Target band gap: a search over crystals that contain nitrogen

Target: a band gap of 0.961 eV, within 0.060 eV, among 13 crystals that contain nitrogen. Candidates are computed one by one using MS2 in GPAW. Relaxation of the structures was done earlier with r2SCAN.

Known values of the mean atomic mass for the candidates:

```
candidate,mean atomic mass (u)
YAl5N6 (P4/mmm),26
RuWCN (P3m1),78
LiCSN (R3m),16
NaGeNO (R3m),31
B2AsN (Pmn2_1),28
TaNb4CrN6 (P3m1),57
ScAlN2 (P4/mmm),25
AlIn2BN4 (Pm),40
AlGa4InN6 (P3m1),42
BN (rock salt),12
ScInN2 (P4/mmm),47
ZrHf2MoN4 (P4mm),75
Ba2VSbN4 (P4mm),63
```

Earlier results show that, for crystals that contain nitrogen, the band gap is mostly smaller when the mean atomic mass is higher. This guides which candidate comes next.

The search begins with AlIn2BN4, at 1.060 eV. Above the target, hence AlGa4InN6 next, whose mean atomic mass of 42 u is higher. Result: 0.949 eV. That is within tolerance. This crystal is the one looked for, and the search ends.